One candidate at a time, the density of states near the Fermi level is calculated with PBEsol in GPAW 26.7.0 until one of 11 crystals of space group P4/mbm gives 0.86 states/eV per atom within 0.03 states/eV per atom.

The table gives the known mean atomic mass of each candidate.

```
candidate  mean atomic mass (u)
Hf3B2                       111
Hf3Ge2                      136
Zr2InNi2                     83
Hf3Si2                      118
SrNbO3                       46
Zr3Ga2                       83
Nb3B2                        60
Al2Mo3                       68
Y3Au2                       132
Nb3Ga2                       84
YB2C2                        27
```

Earlier results for crystals of space group P4/mbm show that a higher mean atomic mass mostly goes with a higher density of states near the Fermi level. This guides the choice of the next candidate.

Starting with Y3Au2, the density of states near the Fermi level comes out as 1.23 states/eV per atom.

The result is too high. The next candidate is Nb3Ga2, with a lower mean atomic mass of 84 u. It gives 0.39 states/eV per atom.

From a linear estimate the target lies at a mean atomic mass of about 111 u. Hf3B2, with 111 u, comes nearest of those left and gives 0.89 states/eV per atom.

That matches the target within tolerance. The search ends with this crystal.